The aim is to find the pressure for which HfTiV2O8 (P2) has a lattice parameter a of 5.3739 Å, to within 0.0010 Å. Calculations with PBEsol, carried out in SIESTA, serve this purpose. The set of permitted settings comprises 0, 1.5, 3 and 4.5 GPa and nothing beyond these.

A first calculation is carried out at 0 GPa and returns 5.3811 Å. The result so far is too high. The relation that pressure usually shortens the lattice parameters determines the side on which the search continues, and the calculation at 1.5 GPa yields 5.3733 Å. This agrees with the target within the tolerance, so no further calculation is required.